Determination of the shear strain between [110] and [001] at which GaAs (zinc blende) attains a specified minimum direct gap

The minimum direct gap of GaAs (zinc blende) is to be brought to 0.199 eV, within 0.010 eV, by adjusting the shear strain between [110] and [001]. Each run is a PBEsol calculation in VASP 6.6.1. Calculations are available at the following settings only: 0, +2.25, +4.5 and +6.75 %.

The first calculation, at 0 %, yields 0.427 eV. At the extreme setting used first, the value was too high. This leaves only the settings on one side to be tried. The run at +2.25 % gives 0.337 eV.

The straight line through the two most recent results meets the target at about +5.7 %. The nearest possible setting is +6.75 %, and it gives 0.204 eV. The result meets the target within the tolerance, and the search stops here, after three runs.